The minimum direct gap of GeSnSe2 (single layer) as a function of biaxial strain in its plane

At which biaxial strain in its plane does the minimum direct gap of GeSnSe2 (single layer) reach 1.063 eV, within 0.009 eV? Calculations with LDA in CP2K are used to answer this. Calculations are available at 0, +1.5, +3 and +4.5 % and at no other settings.

We begin at +3 %, where the calculation yields 1.101 eV.

With only one value, and that one above the target, the direction of the next step is not yet known. A run at 0 % is therefore added, giving 0.973 eV.

A straight line through the last two runs reaches the target at about +2.1 %. The nearest available setting is +1.5 %, which gives 1.057 eV.

Since this falls within the tolerance, the search is complete.